## Finding a crystal with the wanted Debye temperature among crystals that contain strontium

The goal is a Debye temperature of 413.4 K, within 10.0 K, among 10 crystals that contain strontium. We calculate candidates one by one with SevenNet-0 in SevenNet 0.13.0.

The table below lists the volume per atom of each candidate from earlier calculations.

\begin{tabular}{lr}
\hline
candidate & volume per atom (Å³) \\
\hline
SrRu2PbO6 (P4/mmm) & 12.7 \\
BaSrZrTiO6 (Pmm2) & 14.1 \\
BaSrHfTiO6 (Cm) & 13.9 \\
SrMnNiAs2 (I-4m2) & 19.2 \\
BaSrHf2O6 (Fm-3m) & 14.5 \\
BaSrIn2O5 (Cm) & 17.0 \\
Sr2ZrRuO6 (P4/mmm) & 13.8 \\
Sr2ZrRuO6 (C2/m) & 13.5 \\
SrCaInPd2 (Cc) & 25.0 \\
RbSrAu10 (P6/mmm) & 22.6 \\
\hline
\end{tabular}

The choice of candidates follows earlier results for crystals that contain strontium, in which those with a larger volume per atom mostly show a lower Debye temperature.

1. For SrCaInPd2, the first candidate, we get 172.6 K.
2. Since the value is too low, we try BaSrIn2O5, which has a smaller volume per atom (17.0 Å³). It gives 339.8 K.
3. A straight line through the last two results puts the target at a volume per atom of about 13.5 Å³. Of the crystals left, Sr2ZrRuO6 (C2/m) comes nearest, with 13.5 Å³. It gives 419.5 K.

The search therefore ends with this crystal as the one we are looking for.